At what biaxial strain in the (11-20) plane does the minimum optical phonon frequency of Mg2SeS (R-3m) come to 139.9 cm⁻¹, within 1.0 cm⁻¹? To answer this, we carried out PBEsol+D3(BJ) calculations with SIESTA. Runs could be performed only at -2.4, -1.2, 0, +1.2 and +2.4 %.

The first run, at 0 %, gives 148.5 cm⁻¹.

The result is too high, but with only one point the direction of change is unknown. A second run at +2.4 % gives 128.1 cm⁻¹.

A straight line through the last two runs reaches the target at about +1.0 %. The nearest available setting is +1.2 %, which gives 140.1 cm⁻¹.

With this, the target of 139.9 cm⁻¹ is met within the tolerance, and the search is finished after three runs.

All of the runs described in this section are summarized below, in the sequence in which they were performed.

| strain (%) | min. optical phonon at Γ (cm⁻¹) |
|---|---|
| 0 | 148.5 |
| 2.4 | 128.1 |
| 1.2 | 140.1 |